To find where the mean nearest-neighbour distance of Bi (R-3m) comes to 3.0297 Å, within 0.0070 Å, we vary the share of Bi replaced by Sb and calculate each setting with r2SCAN in VASP 6.6.1. Each candidate setting must come from this list: 0, 12.5, 50, 87.5 and 100 %.

At 0 %, the calculation returns 3.0708 Å.
No setting lies past the first one, and that first run gives a value that is too high. The search therefore turns to the remaining side and tries 12.5 %, which produces 3.0312 Å.
That is within the tolerance, so the search stops here.